The question is which of 11 crystals that contain tantalum reaches an effective hole mass of 0.56 mₑ, within 0.07 mₑ. Each candidate is calculated in turn, with PBEsol in SIESTA. The structures used here come from a relaxation with PBE. That step came first.

Known values of minimum direct gap from earlier calculations are given in the table for each candidate.

\begin{tabular}{lrr}
\hline
candidate & structure & minimum direct gap (eV) \\
\hline
TaAlSn2O6 & P4/mmm & 1.090 \\
Ta3N5 & Cmcm & 1.365 \\
LuScTa2O8 & P2 & 3.925 \\
TaInSi2O8 & I-4m2 & 3.690 \\
Li2TaNbO6 & C2 & 3.843 \\
ScTaSi2O8 & I-4m2 & 3.657 \\
TaNbO5 & Pmm2 & 2.166 \\
LuTaO4 & P-4m2 & 2.593 \\
Na2TaNbO6 & C2 & 3.860 \\
Ta2O5 & Pmm2 & 2.528 \\
TaNbH2O6 & R3 & 2.870 \\
\hline
\end{tabular}

For crystals that contain tantalum, earlier results link minimum direct gap and effective hole mass. A larger minimum direct gap mostly comes with a larger effective hole mass. The choice below follows this.

Na2TaNbO6 is calculated first. The effective hole mass is 2.38 mₑ.

Too high. So the next candidate has a smaller minimum direct gap. This is Ta3N5, at 1.365 eV. Result: 0.53 mₑ.

The result is within the tolerance. This crystal is the answer. The search took two runs.